At which share of Si replaced by Ge does the formation energy of SnSiO4 (P2) come to −2.0359 eV/atom, within 0.0300 eV/atom? I settle this with MACE-MPA-0 calculations in MACE. The set of settings I can compute is fixed to 0, 33.3, 66.7 and 100 %, and no other setting can be checked.

The first run, at 100 %, gives −1.6463 eV/atom. Because the starting setting was already at the edge of the range and its result was too high, the search can only move in one direction. I take 66.7 % and obtain −1.8349 eV/atom.

Drawing a straight line through the last two runs puts the target at roughly 31 %. I take 33.3 %, the nearest available, and get −2.0317 eV/atom. The result lies within the tolerance. I end the search after three runs.